We screen 13 crystals that contain aluminium for a mean nearest-neighbour distance of 2.0082 Å, allowing 0.0200 Å, with sequential HSE06 calculations in the unnamed plane-wave code. We list the known mean atomic mass of the candidates below.

| candidate | mean atomic mass (u) |
|---|---|
| AlGa3GeSb2Te (Cm) | 85.0 |
| Al2PtIr (Heusler) | 110.3 |
| AlCuTe2 (I-42d) | 86.4 |
| Al3Co2 (P-3m1) | 39.8 |
| AlPd7 (I4/mmm) | 96.5 |
| Al4CoAs4Se (R3m) | 54.6 |
| Al2In3N5 (R3m) | 46.8 |
| Al6CoRh2Ru3 (Cmmm) | 60.8 |
| AlAgSe2 (I-42d) | 73.2 |
| AlAuSe2 (I-42d) | 95.5 |
| AlInCu2SeS3 (P1) | 55.5 |
| GaAlAs2 (I-42d) | 61.6 |
| Y3Mg2Al (P-3m1) | 57.1 |

For crystals that contain aluminium, a higher mean atomic mass mostly goes with a larger mean nearest-neighbour distance in earlier results. We use this trend to choose the next candidate.

For Y3Mg2Al, the first candidate, the calculation gives 3.2062 Å. The result lies above the target, which points to Al2In3N5 with its lower mean atomic mass of 46.8 u. It yields 2.0007 Å. With this result inside the tolerance, the search identifies this crystal and concludes after two runs.